At which strain along [0001] under uniaxial stress does the transverse strain of KNbO3 (R3m) reach −0.163 %, within 0.030 %? This is determined by calculations with PBE in Quantum ESPRESSO. Only the settings -2, -1, +1 and +2 % are available for calculation.

The search begins at −2 %, which gives 0.367 %.

Because a crystal that is stretched in one direction usually shrinks across it, and the value obtained so far is too high, the search was moved to +1 %. This run gave −0.158 %. The value is within the tolerance, and the search was stopped here, after two runs.